In this example, the question is which of 13 crystals of space group P3m1 has an effective hole mass of 0.338 mₑ, within 0.040 mₑ. We calculate the effective hole mass for one candidate at a time, using PBE in VASP. Earlier calculations give the minimum direct gap of each candidate, listed in the table below.

```
candidate    minimum direct gap (eV)
Be2Hg2SeS3                       0.5
Cd2HgS3                          0.4
SnC                              0.7
MgZn5Pb2Te8                      1.1
Mg2PbSeS2                        1.7
KLiS2                            1.2
HgPbSe2                          0.5
Na3BiSbCl9                       2.8
InBN2                            0.8
YAgSe2                           1.0
SrLiLaZr3O9                      3.4
Al5GaIn2N8                       0.9
ScAlGa4N6                        2.2
```

Since earlier results for crystals of space group P3m1 show that a larger minimum direct gap mostly comes with a larger effective hole mass, the minimum direct gap gives us a hint about where to look.

To start, we calculate SnC and obtain 0.172 mₑ. This is too low, so a crystal with a larger minimum direct gap is taken next: MgZn5Pb2Te8, with 1.1 eV. It gives 0.480 mₑ. A straight line through the last two results puts the target at a minimum direct gap of about 0.9 eV. Among the crystals left, Al5GaIn2N8 comes nearest (0.9 eV), and it gives 0.782 mₑ. This time the rule of thumb did not hold: Al5GaIn2N8 took us further from the target. Clearly the minimum direct gap is not the only factor, so we go on. Because the result is too high, we choose InBN2, whose minimum direct gap of 0.8 eV is smaller. Its result is 0.348 mₑ. This is the crystal we were looking for, so the search is finished.